This part concerns TiCo6Mo (P-6m2). Using PBEsol calculations in the unnamed code, I search for the biaxial strain in the (0001) plane at which its density of states near the Fermi level is 0.901 states/eV per atom, give or take 0.004 states/eV per atom. Runs are possible only at -2.4, -1.2, 0, +1.2 and +2.4 %, so the answer has to come from these settings.

My first calculation was at 0 %. The result is 0.926 states/eV per atom. The value is too high so far. With only one point the direction is unknown, so next I calculated at −1.2 % and got 0.901 states/eV per atom. With that, the target of 0.901 states/eV per atom is met within the tolerance, after two runs in total.